Here we search for the biaxial strain in the (001) plane that gives SnO2 (rutile) a strain normal to the plane of -1.06 %, within 0.10 %. Each run is a calculation with PBE+D3(BJ) in VASP 6.6.1. We can only run the calculations at the following settings: -1.6, -0.8, +0.8 and +1.6 %. Values in between are not available.

The first run, at -1.6 %, gives 1.19 %. Our result is too high, so we need to move the setting. We know that a crystal that is stretched in a plane usually gets thinner across it. That points us to +0.8 %, which gives -0.54 %. Following a straight line through the last two runs, the target should be at about +1.52 %. So we try +1.6 %, the nearest available setting, and get -1.04 %. That is close enough to the target of -1.06 %, so the search stops here after three runs.